# Screening crystals that contain tungsten for a target volume per atom

This memo reports a search among 10 crystals that contain tungsten for one with a volume per atom of 12.05 Å³, to within 0.30 Å³. Candidates are calculated one after another with LDA using VASP.

Known values of mean atomic mass for all candidates are given in the following table.

```
candidate  structure  mean atomic mass (u)
TaWCN            R3m                 97.70
WTeSe          P-3m1                130.14
VW2N3            R32                 76.77
W2Ge3         I4/mmm                117.11
Ti2WMoC2        P3m1                 66.59
NbWMo          P-3m1                124.23
WMoSi4          C2/m                 65.36
InWO4           Cmmm                 60.44
WSeS          P6_3mc                 98.29
NbWCN         Pmn2_1                 75.69
```

For crystals that contain tungsten, earlier results link a higher mean atomic mass to a larger volume per atom in most cases. The choice of candidates follows that trend.

Starting with NbWMo gives a volume per atom of 15.88 Å³. Too high. Moving to a lower mean atomic mass, the next candidate is WSeS (98.29 u), which gives 18.32 Å³. WSeS goes against the rule of thumb, showing that mean atomic mass does not fully determine the result. Further candidates follow. Next, InWO4, picked for its lower mean atomic mass of 60.44 u because the last value was too high. It returns 11.81 Å³. Target of 12.05 Å³ met. This crystal is the one the search was after.